Picking a crystal by surface energy from among films that contain phosphorus

We have 8 films that contain phosphorus, and we want the one whose surface energy comes to 0.945 J/m², give or take 0.030 J/m². Each candidate gets its own PET-OMAD-S+D3(BJ) calculation in UPET.

The table below lists the mean nearest-neighbour distance for each candidate, taken from earlier calculations.

| candidate | crystal structure | film | mean nearest-neighbour distance (Å) |
|---|---|---|---|
| AlB2P3(11-20) | P3m1 | 6.8 Å | 1.9833 |
| In5SbP4(11-20) | R3m | 8.5 Å | 2.5454 |
| AlGaPN(11-20) | P3m1 | 3.5 Å | 1.9227 |
| AlGa2As2P(11-20) | P3m1 | 7.9 Å | 2.3757 |
| AlGaInP3(11-20) | P3m1 | 6.0 Å | 2.3568 |
| GaBPN(11-20) | R3m | 4.8 Å | 1.6837 |
| Al5AsP4(11-20) | R3m | 5.9 Å | 2.3385 |
| AlInP2(100) | Pmn2_1 | 6.0 Å | 2.3743 |

Among films that contain phosphorus, earlier results show that a larger mean nearest-neighbour distance mostly comes with a lower surface energy. This guides which candidate we try next.

Starting with AlB2P3(11-20), the surface energy is 1.503 J/m².

The result exceeds the target, so a larger mean nearest-neighbour distance is needed. AlGa2As2P(11-20) has 2.3757 Å and gives 1.022 J/m².

Too high. In5SbP4(11-20), whose mean nearest-neighbour distance is 2.5454 Å, is larger in mean nearest-neighbour distance and gives 0.819 J/m².

Here is where the search stops. The rule that guided us, together with everything computed so far, puts the mean nearest-neighbour distance we need somewhere between 2.3757 Å and 2.5454 Å, and none of the remaining candidates lies in that range. The nearest result came from AlGa2As2P(11-20), with 1.022 J/m², compared with the target of 0.945 J/m².